The question considered is which of 9 crystals that contain tungsten reaches a formation energy of −2.0110 eV/atom, with a tolerance of 0.0600 eV/atom. The formation energy is computed candidate by candidate, with WC in SIESTA.

The following table gives the known mean atomic mass for all candidates.

```
candidate	structure	mean atomic mass (u)
ZrWN2	P-6m2	75.8
WMoN2	P3m1	77.0
CrW2MoO12	Pmm2	44.2
ZrW2N3	Immm	83.5
WO3	P4/ncc	58.0
NbWSi	P-62m	101.6
TiWN	P3m1	81.9
W3Mo2Si10	Fmmm	68.3
TaCo6W	P4/mmm	89.8
```

For crystals that contain tungsten, earlier results indicate that mean atomic mass and formation energy mostly rise together. Candidates with a higher mean atomic mass are therefore expected to have a higher formation energy.

The first calculation, for W3Mo2Si10, yields −0.4726 eV/atom. To bring the result down, a crystal with a lower mean atomic mass is chosen, namely CrW2MoO12 at 44.2 u, and it yields −1.9965 eV/atom. The search therefore ends with this crystal, having required two runs in total.